## Locating the pressure at which Al3InP4 (Pm) reaches the wanted lattice parameter a

Task for Al3InP4 (Pm): tune the pressure until the lattice parameter a hits 6.4444 Å, within 0.0020 Å. All runs use PBEsol in VASP. The setup allows runs at 0, 0.5, 1 and 1.5 GPa and at no other settings.

First run at 1 GPa: 6.4314 Å. So far the value is too low, and pressure usually shortens the lattice parameters. This points to 0 GPa as the next setting. It gives 6.4560 Å. Drawing a straight line through the last two points puts the target near 0.47 GPa. At 0.5 GPa, the nearest option, we obtain 6.4435 Å. The result falls within the tolerance, and the search ends.